Calculations with PBEsol in VASP are used to determine the pressure at which InCuO (Cmme) reaches a lattice parameter c of 3.2272 Å, allowing a deviation of 0.0400 Å. Calculations are available only at 0, 2.5, 5 and 7.5 GPa, so the answer can be given only in terms of these settings.

A first calculation at 0 GPa gives a value of 4.0370 Å.
The value obtained so far is too high, and since pressure usually shortens the lattice parameters, the next run was placed at 2.5 GPa, which gave 3.5941 Å.
Drawing a straight line through the two most recent runs places the target at roughly 4.6 GPa, so the next run is made at the nearest available setting, 5 GPa, and gives 3.3226 Å.
Continuing in the same direction, since the last step did not go far enough, the next run at 7.5 GPa gives 3.2017 Å.
The result is thus within the tolerance, which concludes the search after four runs.